The workflow varies the biaxial strain in the (001) plane for SiGeO4 (C2). It stops when the calculated strain normal to the plane is within 0.100 % of -1.724 %. All runs use PBEsol in VASP 6.6.1. Only the settings -1, -0.5, +0.5 and +1 % are available for runs.

Run one uses -1 %. It yields 0.774 %.

The value so far is too high. Since a crystal that is stretched in a plane usually gets thinner across it, the next setting is taken from the side this points to. That setting is +0.5 %. It gives -1.299 %.

A straight line through the last two runs reaches the target at about +0.81 %. The nearest available setting is +1 %. The run at +1 % gives -1.785 %.

The result matches the target of -1.724 % within the tolerance. No further runs are needed.

The table below lists all runs described above, in the order in which they were made.

| strain (%) | normal strain (%) |
|---|---|
| -1 | 0.774 |
| 0.5 | -1.299 |
| 1 | -1.785 |